**Finding a target minimum direct gap in crystals that contain aluminium**

Among 14 crystals that contain aluminium, we look for a minimum direct gap of 4.203 eV within 0.100 eV. Candidates are run one after another, with r2SCAN in VASP. We already have the volume per atom of every candidate from earlier calculations. The table shows them.

| candidate | structure | volume per atom (Å³) |
|---|---|---|
| NbAlO4 | I-4m2 | 11.40 |
| Sc2AlGaSe6 | Cm | 23.57 |
| AlCuSeS | Pmm2 | 19.85 |
| AlGa2SbAs2 | Imm2 | 24.85 |
| AlAgO2 | Pna2_1 | 12.73 |
| AlAgSe2 | P-4m2 | 24.54 |
| Al2InAsP2 | Imm2 | 22.81 |
| ScAlInN3 | Imm2 | 10.88 |
| Sc5Al3N8 | R-3m | 10.25 |
| LuYAl2O6 | P4/mmm | 9.81 |
| GaAl3N4 | R-3m | 8.51 |
| Al4SbAs3 | Amm2 | 24.46 |
| LaScAl2O6 | Fm-3m | 10.18 |
| Al3B2As3P2 | R3m | 18.24 |

Among crystals that contain aluminium, volume per atom and minimum direct gap mostly move in opposite directions: a larger volume per atom tends to mean a smaller minimum direct gap. This guides our choice.

We start with LaScAl2O6, which gives 2.138 eV.

The value is below the target. We move to a smaller volume per atom and try GaAl3N4 (8.51 Å³), which gives 4.634 eV.

From the last two results, a straight line gives about 8.80 Å³ for the volume per atom. We take LuYAl2O6 (9.81 Å³) and get 4.178 eV.

That is the crystal we were after. The search ends.